Which of 13 crystals that contain lead comes to a mean nearest-neighbour distance of 2.63 Å, within 0.04 Å, was determined through successive PBE calculations in Quantum ESPRESSO 7.5, one candidate per run.

The following table lists the candidates with their previously known mean atomic masses.

| candidate | structure | mean atomic mass (u) |
|---|---|---|
| GePb2SeS2 | P3m1 | 105 |
| SrZr2PbO6 | Pmm2 | 57 |
| TaAlPb2O6 | P4/mmm | 72 |
| Pb4TeSeS2 | R3m | 137 |
| SrSn2PbO6 | Amm2 | 63 |
| CaPbPI | Pmm2 | 101 |
| RuPbO4 | Cmmm | 62 |
| BaPbO2 | P4/mmm | 94 |
| YTaPb2O6 | P4/mmm | 78 |
| PtRhPb4 | Cmme | 188 |
| Au2PbSbP | Amm2 | 151 |
| PbZrO3 | cubic perovskite | 69 |
| Pb2SbI | P4/mmm | 166 |

The choice was guided by earlier results for crystals that contain lead, in which a higher mean atomic mass usually accompanied a larger mean nearest-neighbour distance.

A calculation for RuPbO4, the first candidate, yields 2.03 Å.

Since the value falls short of the target, the next candidate is Pb4TeSeS2, whose mean atomic mass is higher at 137 u. Its result is 3.06 Å.

From the last two results, a linear estimate points to a mean atomic mass of about 106 u. Among the crystals not yet calculated, GePb2SeS2 lies nearest, at 105 u, and gives 2.84 Å.

A linear estimate from the two latest results places the target near a mean atomic mass of 74 u. The nearest remaining crystal is TaAlPb2O6 (72 u), which yields 2.11 Å.

Drawing a straight line through the last two points suggests a mean atomic mass of roughly 96 u, and BaPbO2, at 94 u, is the closest candidate left. Its value is 2.70 Å.

Since the value exceeds the target, the next candidate is YTaPb2O6, whose mean atomic mass is lower at 78 u. Its result is 2.20 Å.

The search ended without a match. Taken together, the results and the rule that guided the search place the sought crystal at a mean atomic mass between 78 u and 94 u, yet none of the remaining candidates falls within that interval. The closest value obtained was that of BaPbO2, at 2.70 Å.